Searching crystals that contain indium for a given maximum zone-centre phonon frequency without LO shift

Aim: among 10 crystals that contain indium, find one with a maximum zone-centre phonon frequency without LO shift of 626.59 cm⁻¹, within 20.00 cm⁻¹. Candidates are calculated one by one with SevenNet-0 in SevenNet. Earlier calculations give the bulk modulus of each candidate, as listed below.

| candidate | structure | bulk modulus (GPa) |
|---|---|---|
| Sc3InO6 | Pm | 150.98 |
| In7Cu4Sb | R3m | 56.32 |
| Ga5InAs6 | R3 | 54.15 |
| ScInSe3 | P6_3/mmc | 54.95 |
| ScAlIn2O6 | R3 | 163.79 |
| ScZn4InO7 | P6_3/mmc | 138.07 |
| ScAl2InN4 | P-42m | 167.31 |
| Sc2InBN4 | P4/mmm | 132.25 |
| In2Ni3Bi2 | C2/m | 83.81 |
| GaInS3 | P6_3/mmc | 68.05 |

In earlier results for crystals that contain indium, the maximum zone-centre phonon frequency without LO shift was mostly higher where the bulk modulus was higher. This rule, limited to crystals that contain indium, informs the selection. ScAl2InN4 is calculated first and gives 661.54 cm⁻¹. Too high. The next candidate should have a lower bulk modulus, so ScAlIn2O6 (163.79 GPa) is tried. It gives 623.09 cm⁻¹. This is the crystal that was looked for, so the search ends here.